Using GFN1-xTB in tblite, we search for the biaxial strain in the (0001) plane at which the volume per atom of Ge (P6_3/mmc) lies within 0.05 Å³ of 25.36 Å³. Only the settings 0, +1, +2 and +3 % are open to calculation, so the search proceeds over this list alone.

At +1 %, the starting point, the result is 24.70 Å³.

At this stage the value is too low. It is known that stretching a crystal usually gives it more volume, and so the setting +2 % should bring the value closer to the target. The run gives 25.03 Å³.

A linear estimate from the last two points puts the target at roughly +3.0 %, so the next run is at +3 %, the nearest setting we can use. It yields 25.34 Å³.

The result lies within the tolerance, and the search for 25.36 Å³ is complete after three runs.